## Which biaxial strain in the (010) plane gives GaIn2Sb2As (Imm2) the wanted volume per atom

Using GPAW with PBEsol, we vary the biaxial strain in the (010) plane for GaIn2Sb2As (Imm2) until its volume per atom comes to 31.7 Å³, within 0.1 Å³. Calculations can be done at 0, +1.2, +2.4 and +3.6 % only, which sets the resolution of the answer.

Starting from 0 %, the calculation returns 30.2 Å³. The value so far is too low. Since stretching a crystal usually gives it more volume, the next run moves to +2.4 %. It gives 31.2 Å³.

A linear estimate from the last two runs puts the target near +3.6 %. We run at +3.6 %, the closest available setting, and obtain 31.7 Å³. The result is close enough to 31.7 Å³, and no further runs are needed.